**Finding the biaxial strain in the (001) plane that gives Al2Cu3 (C2/m) the volume per atom I want**

The question is at which biaxial strain in the (001) plane the volume per atom of Al2Cu3 (C2/m) reaches 12.80 Å³, within 0.01 Å³, and PBEsol calculations in GPAW are used to find it. The calculations can only be done at 0, +0.5, +1 and +1.5 %, not at values in between.

Starting at 0 %, the calculation yields 12.71 Å³. Because stretching a crystal usually gives it more volume, a result that is too low points toward +1 %. Running that setting gives 12.78 Å³. A straight line through the last two runs reaches the target at about +1.29 %. The nearest available setting is +1.5 %, which gives 12.80 Å³. That is within the tolerance of the target, so the search stops here.